The question here is which pressure gives LiBS2 (R3m) a volume per atom of 13.969 Å³, within 0.080 Å³. It is answered by a series of SevenNet-l3i5 calculations in SevenNet. Calculations are available only at the settings 0, 2, 4, 6 and 8 GPa.

The initial run is made at 6 GPa and gives 13.631 Å³. At this stage the value was too low. It is known that pressure lowers the volume per atom. The search therefore turned to 2 GPa, and the result was 14.421 Å³. A straight line through the last two runs reaches the target at about 4.3 GPa. The nearest available setting is 4 GPa, which gives 13.999 Å³. This is close enough to the target of 13.969 Å³, and the search stops.